# Screening crystals that contain zinc by effective electron mass

To find an effective electron mass of 0.127 mₑ, within 0.020 mₑ, among 14 crystals that contain zinc, we evaluate the candidates one at a time with revPBE in SIESTA 5.4.2.

For each candidate, earlier calculations already provide the band gap. The following table summarises these values.

```
candidate     structure  band gap (eV)
MgZnSi2O6            Cm          3.103
YZn2InSi2N6          P1          1.795
Mg4ZnO5            I4/m          3.072
ZrZnCu2S4           I-4          1.142
Mg2ZnCdSe4           Pm          1.703
Ca4ZnO5            I4/m          3.066
Zn3Cd2Te3Se2         Cm          0.796
Mg2ZnCd3O6         C2/m          0.655
Mg2Zn2TeSe3          Cm          1.463
ZnBeCd2Se4           Pm          1.076
ZnAl2O4          spinel          3.917
Zn3Cd2TeSe4        Imm2          0.541
ZnSiO3             C2/m          2.677
ZnPbS2             P3m1          1.134
```

The search draws on a trend among crystals that contain zinc: in earlier results, those with a larger band gap mostly show a larger effective electron mass.

First in line is ZnAl2O4, with a calculated effective electron mass of 0.332 mₑ. That is too high, so the next candidate has a smaller band gap: ZnSiO3, at 2.677 eV. It gives 0.308 mₑ. Since the value is too high, the search moves to Mg2Zn2TeSe3, whose band gap is smaller at 1.463 eV. Its result is 0.144 mₑ. With this result, the search has found the crystal it looks for.